### How to set the biaxial strain in the (100) plane so that MgZnO2 (P4/mmm) reaches a chosen minimum direct gap

At what biaxial strain in the (100) plane does MgZnO2 (P4/mmm) reach a minimum direct gap of 4.307 eV, to within 0.006 eV? Calculations with HSE06@PBE in GPAW can settle this. The crystal structures were relaxed beforehand with PBE, not with the method used for these values. The settings available are -2.25, -1.5, -0.75 and 0 %. No other values can be run.

The first run, at 0 %, gives 4.221 eV. Since the opening run sat at an extreme of the available settings and fell short, there is only one direction left to go. The next choice is therefore −1.5 %, which gives 4.304 eV. The result is within the tolerance around the target, which ends the search after two runs.